There are 9 crystals that contain gallium to choose from, and the goal is a minimum direct gap of 1.468 eV within 0.100 eV. Candidates are calculated in turn with r2SCAN+rVV10 in the unnamed plane-wave code. Here is the formation energy of each candidate, taken from earlier calculations:

| candidate | structure | formation energy (eV/atom) |
|---|---|---|
| HfGaN2F | P-6m2 | -1.43 |
| Ga2NCl | P-6m2 | -0.41 |
| Ba2TaGaO6 | Fm-3m | -3.09 |
| Y3GaInN5 | R3m | -1.23 |
| Ga3B5P2N6 | P3m1 | 0.09 |
| Ga4SbAsP2 | I-42m | -0.37 |
| Ga3InSe4 | P3m1 | -0.65 |
| AlGaBN3 | P3m1 | -0.92 |
| YGaInN3 | P3m1 | -0.68 |

The choice follows a trend seen in earlier results for crystals that contain gallium: those with a higher formation energy mostly have a smaller minimum direct gap. Starting with Ga2NCl, the calculated minimum direct gap is 0.708 eV. Since the value falls short, a candidate with a lower formation energy comes next. That is YGaInN3 (-0.68 eV/atom), which gives 1.870 eV. Linearly, the last two results point to a formation energy near -0.59 eV/atom. The next candidate is Ga3InSe4, whose formation energy of -0.65 eV/atom is nearest, and it gives 1.127 eV. After three runs, the search ends without a match. Going by the results so far and the rule that guided the search, the crystal we want should have a formation energy between -0.68 eV/atom and -0.65 eV/atom, but none of the untried candidates falls in that window. The closest result was that of Ga3InSe4, at 1.127 eV.